## Finding the share of Cd replaced by Mg at which CdO (rock salt) reaches a given lattice parameter a

The target is a lattice parameter a of 4.409 Å for CdO (rock salt), with a tolerance of 0.020 Å. The setting to be varied is the share of Cd replaced by Mg. All runs use PBEsol in SIESTA. Calculations are available only at the following settings: 0, 25, 50, 75 and 100 %.

A first calculation at 0 % yields 4.705 Å. The value from the first run is too high. That run used the outermost setting, so nothing lies further in that direction. We therefore turn to 50 %, and obtain 4.533 Å.

On a linear estimate, the target lies at about 86 %. The nearest setting we can use is 75 %. There the value is 4.411 Å. That value falls within the tolerance, and the search stops here.